The pressure that gives BaSi (Cmcm) a chosen mean nearest-neighbour distance

At which pressure does the mean nearest-neighbour distance of BaSi (Cmcm) come to 2.9397 Å, within 0.0010 Å? Calculations with SevenNet-l3i5 in SevenNet answer this. Runs are possible at 0, 0.5, 1 and 1.5 GPa only.

The initial setting is 0 GPa, and the result is 2.9575 Å.

So far the result is too high, and pressure usually brings the atoms closer together. The next run therefore uses 0.5 GPa and yields 2.9486 Å.

The last two runs, joined by a straight line, point to about 1.00 GPa. The search takes 1 GPa, the nearest available, and obtains 2.9392 Å.

This lies within the tolerance, so the search stops here.

The runs above are summarized in the next table, in the order in which they took place.

| pressure (GPa) | mean nearest-neighbour distance (Å) |
|---|---|
| 0 | 2.9575 |
| 0.5 | 2.9486 |
| 1 | 2.9392 |